To find at which biaxial strain in its plane the electron affinity of TlI (single layer) comes to 2.775 eV, within 0.008 eV, we ran calculations with PBEsol in GPAW 26.7.0. The available settings are limited to 0, +1.5, +3 and +4.5 %, and no runs are possible between or beyond them.

The search begins at 0 %. The result is 2.643 eV. The starting setting sat at the edge of what is available, and the value it produced is too low. That leaves only settings on one side. Running +1.5 % next gives 2.713 eV. A straight line through the last two runs reaches the target at about +2.8 %. The nearest available setting is +3 %, which gives 2.751 eV. The straight line through the last two points crosses the target at about +3.9 %. Running at +4.5 %, the closest available setting, gives 2.790 eV. Between +3 % and +4.5 %, two adjacent settings, the result passes through 2.775 eV, yet neither setting lands within the tolerance. The closest result is 2.790 eV, from +4.5 %. A linear estimate places 2.775 eV at roughly +3.9 %.